A series of MACE-MPA-0 calculations in MACE was undertaken to establish the pressure at which the change in volume per atom of Sr2HfTiO6 (P4/mmm) lies within 0.200 % of -6.166 %. Calculations can be carried out only at the following settings: 3, 6, 9 and 12 GPa.

The initial run was made at 6 GPa and produced -3.265 %. This value is too high, and a single run does not show in which direction to proceed. A second run was therefore made at 12 GPa, giving -6.049 %. This lies within the tolerance of the target, and the search is concluded after two runs.